We want the biaxial strain in the (001) plane at which VCoSi (half-Heusler) has a minimum direct gap of 0.818 eV, to within 0.010 eV, and we find it with PBEsol calculations in VASP. Runs are possible at 0, +1, +2 and +3 %, and at no other settings.

We start at 0 % and get 0.999 eV. The opening run sat at one end of the range of settings, and its value was too high. With only one direction left to explore, we move to +2 %, which produces 0.822 eV. This meets the target of 0.818 eV within the tolerance, so no further runs are needed. In all, the search took two runs.